The question here is which strain along [0001] under uniaxial stress brings the bulk modulus of GaInP2 (P3m1) to 70.84 GPa, within 0.40 GPa. We answer it with PBEsol calculations in Quantum ESPRESSO 7.5. Only 0, +1.2, +2.4 and +3.6 % are available as settings for the runs.

We start at 0 % and get 73.45 GPa. The opening run sat at one end of the range of settings, and its value was too high. With only one direction left to explore, we move to +2.4 %, which produces 68.10 GPa. A straight line through the last two runs reaches the target at about +1.2 %. The nearest available setting is +1.2 %, which gives 70.98 GPa. This meets the target of 70.84 GPa within the tolerance, so no further runs are needed. In all, the search took three runs.